# Selecting from point defects in crystals that contain strontium by maximum gap near the Fermi level

Using Quantum ESPRESSO 7.5 with PBE, we calculate the maximum gap near the Fermi level of one candidate at a time until one of the 13 point defects in crystals that contain strontium comes within 0.10 eV of 2.61 eV. For each candidate, the change in volume per atom is known from previous calculations. We list these values first.

```
candidate   crystal structure                                                              defect  change in volume (%)
SrTe                rock salt                                          Sb-doped, cell of 32 atoms                 0.038
SrTi2PbO6                Pmm2                                                             16.7% N                 2.391
Cs2SrV4O12             P4/mmm                                                             4.17% F                 0.634
SrZrNb2O8                  C2                                                            12.5% As                16.099
Sr2HfTiO6                I4/m                                           P-doped, cell of 40 atoms                 4.404
SrAgSeF                P4/nmm                                                              25% As                 0.501
BaSrF4                   R-3m                                           Y-doped, cell of 24 atoms                -3.953
SrS                 rock salt                                          Cl-doped, cell of 32 atoms                -0.402
SrGePbO4           P2_12_12_1                                           F-doped, cell of 28 atoms                 1.568
Sr3Ti2SnO9             P4/mmm                                           N-doped, cell of 30 atoms                 0.711
SrTiO3       cubic perovskite                                          In-doped, cell of 40 atoms                 2.852
Sr2LiCoN2            P4_2/mnm                                          Na-doped, cell of 24 atoms                 2.818
KSrCO3F                  Amm2  Y-doped, +2% biaxial strain in the (11-20) plane, cell of 28 atoms                -1.275
```

Earlier results for point defects in crystals that contain strontium suggest a trend: a larger change in volume per atom usually comes with a smaller maximum gap near the Fermi level. The choice of candidates follows this trend. The search starts at Cs2SrV4O12 with 4.17% F, and the maximum gap near the Fermi level we obtain is 2.24 eV. We fell short, so next comes Cl-doped SrS, whose change in volume per atom of -0.402 % is smaller. Its result is 2.54 eV. So this crystal fits the target within the tolerance, and we stop here.